The strain along [010] under uniaxial stress is varied until the volume per atom of Si2GeO6 (C222) comes to 14.991 Å³, within 0.007 Å³. The runs use PBE in VASP. Only 0, +1, +2 and +3 % are possible as settings for the runs.

A first run at 0 % gives 14.893 Å³. So far the result is too low. It is known that stretching a crystal usually gives it more volume. This points to +2 % as the next setting, which gives 14.996 Å³. That lies within the tolerance around the target of 14.991 Å³. The search stops here.